Locating the biaxial strain in the (001) plane at which WSi2 (I4/mmm) reaches a target basal-plane phonon-limited resistivity at 300 K

Target: a basal-plane phonon-limited resistivity at 300 K of 10.1 μΩ cm for WSi2 (I4/mmm), within 0.1 μΩ cm. Variable: biaxial strain in the (001) plane. Method: r2SCAN in the unnamed code. The available settings are limited to -2.25, -1.5, -0.75 and 0 %.

First run, at 0 %: 11.5 μΩ cm. Run one sat at the edge of the available settings and came out too high. With one side left to search, −0.75 % is next. Result: 11.0 μΩ cm.

By a linear estimate the target lies at about −2.10 %. The next run is at the nearest available setting, −2.25 %: 10.1 μΩ cm. This meets the target. Result: −2.25 %, 10.1 μΩ cm, after three runs.